**Selection from crystals of space group P-3m1 by density**

Which of 12 crystals of space group P-3m1 has a density of 7.6 g/cm³, within 0.1 g/cm³? The density is calculated with rev-vdW-DF2 in CP2K, one candidate at a time. The table below gives the known mean atomic mass of each candidate.

```
candidate    mean atomic mass (u)
PtSnS4                       73.7
Hf2PtSe2S4                   93.1
Au2Ge2Te5                   130.8
PtGe2Se2S4                   69.6
TaWS4                        82.2
Na2PtF6                      39.4
MoSn3Se8                     90.3
ZrHf2C3                      80.7
Ag2PtF6                      58.3
HfPtSe2S2                    99.3
Ti3Nb3Al2C4                  43.7
Cd3Pd2                      110.0
```

As a guide, earlier data on crystals of space group P-3m1 show that the density is mostly higher for those whose mean atomic mass is higher. The search starts with Hf2PtSe2S4, which gives 7.1 g/cm³. Since the value falls short of the target, a crystal with a higher mean atomic mass is chosen next. This is Cd3Pd2, at 110.0 u, which gives 9.1 g/cm³. From a straight line through the last two results, the target corresponds to a mean atomic mass of about 97.3 u. The nearest candidate left is HfPtSe2S2, with 99.3 u. It gives 7.6 g/cm³. This crystal therefore meets the criterion, and the search stops after three runs.